# Ta3W2C5 (R-3m): determination of the biaxial strain in the (0001) plane that yields a specified density

Calculations with PBEsol in VASP 6.6.1 were used to establish at which biaxial strain in the (0001) plane the density of Ta3W2C5 (R-3m) comes to 14.60 g/cm³, with a tolerance of 0.04 g/cm³. Calculations are available only at -1.5, 0, +1.5 and +3 %.

An initial calculation at 0 % resulted in 15.09 g/cm³. As the result is too high and stretching a crystal usually lowers its density, the search was moved accordingly. With +3 %, 14.57 g/cm³ was obtained. This is within the tolerance of the target, and the search was ended after two runs.